Among 10 crystals that contain osmium, one is to be found whose elastic constant C11 equals 160 GPa within a tolerance of 7 GPa. The candidates are calculated one after another, with SevenNet-l3i5 in SevenNet 0.13.0.

The volume per atom of each candidate is known from earlier calculations and is listed in the table below.

\begin{tabular}{lrr}
\hline
candidate & structure & volume per atom (Å³) \\
\hline
IrOsGe & P4/nmm & 15.4 \\
K2LiOs2O6 & R-3 & 14.1 \\
Ni2OsSi & Heusler & 12.2 \\
NbCo3Cu3Os & P-4m2 & 12.4 \\
Os4Si3Ge & R3 & 14.0 \\
LiOsO3 & R-3c & 10.1 \\
MgOsP2 & R3m & 20.7 \\
Na2OsSe4 & P-62m & 22.8 \\
OsSi & P2\_13 & 13.8 \\
Ni3Os & I4/mmm & 11.7 \\
\hline
\end{tabular}

Among crystals that contain osmium, a larger volume per atom has mostly been found to go with a lower elastic constant C11. The choice of candidates is guided accordingly.

A first calculation is made for Na2OsSe4, giving 44 GPa. As the result is too low, MgOsP2 is taken next, its volume per atom of 20.7 Å³ being smaller. The calculation gives 153 GPa. Since the target of 160 GPa is met within the tolerance, this crystal is taken as the answer.